Screening crystals of 5 elements for a target band gap

Which of 9 crystals of 5 elements has a band gap of 1.4 eV, within 0.1 eV? The band gap is calculated with PBE+D3(BJ) in CP2K, one candidate at a time. These calculations use structures that had already been relaxed with PBEsol. We already know the mean atomic mass of each candidate. The values are these:

```
candidate             mean atomic mass (u)
AlGa4SbAs2P2 (Cm)                     63.9
Al3Ga2In4Sb3As6 (Cm)                  83.0
Ba5NaCaLiN2 (Amm2)                    78.5
AlGa4SbAs3P (Cm)                      68.3
BaNaCa5LiN2 (Amm2)                    39.6
CaLiSnHO4 (P2_1)                      28.8
Zn2Cd2TeSe2S (P31m)                   84.1
MgZn2CdGe2O8 (Imm2)                   38.6
K3NaTeSO8 (P3m1)                      30.6
```

Among crystals of 5 elements, a higher mean atomic mass mostly goes with a smaller band gap, according to earlier results. We use this to choose the next candidate. For the first candidate, AlGa4SbAs3P, the calculation gives 0.5 eV. Since the value is too low, we choose MgZn2CdGe2O8, whose mean atomic mass is lower, at 38.6 u. Its result is 1.3 eV. No further crystals need to be checked, since this one is within the tolerance of the target.